A search among crystals that contain oxygen for a given density

The question is which of the 15 crystals that contain oxygen reaches a density of 4.247 g/cm³ within 0.100 g/cm³. Each candidate gets its own calculation with SevenNet-l3i5 in SevenNet 0.13.0. The candidates and their known mean atomic mass are as follows:

| candidate | mean atomic mass (u) |
|---|---|
| Ca2NbSnO6 (Pmm2) | 38.78 |
| NaZnO4 (P2/m) | 25.39 |
| CaHf2SnO6 (P4/mmm) | 61.18 |
| La2Zr2O7 (Cmc2_1) | 52.02 |
| TiWO5 (Amm2) | 44.53 |
| Ca2NbBiO6 (Pmm2) | 47.80 |
| Li2O (antifluorite) | 9.96 |
| WMoO6 (P4/nmm) | 46.97 |
| HfSiGe2O8 (P2) | 39.99 |
| LuYAl2O6 (R32) | 41.38 |
| Ba3ZrTi2O9 (P-3m1) | 49.53 |
| Li8HfO6 (R-3) | 22.00 |
| CdSeO4 (Cmcm) | 42.56 |
| TiO2 (Pbcn) | 26.62 |
| Ba2SrTi3O9 (P4/mmm) | 43.32 |

For crystals that contain oxygen, earlier results link mean atomic mass and density. A higher mean atomic mass usually comes with a higher density. The next candidate is chosen on this basis. The search starts with LuYAl2O6. The result is 6.718 g/cm³. Since this exceeds the target, the search moves to a lower mean atomic mass. Li8HfO6 has 22.00 u and gives 4.024 g/cm³. The linear estimate from the last two results is a mean atomic mass of about 23.60 u. Among the remaining candidates, NaZnO4 is nearest, with 25.39 u. The result is 3.727 g/cm³. Against the rule of thumb, NaZnO4 moved the result further from the target. The mean atomic mass alone does not settle it. The search continues. Since the result is too low, TiO2 is chosen next for its higher mean atomic mass of 26.62 u. It yields 4.199 g/cm³. This crystal meets the target of 4.247 g/cm³. The search stops here.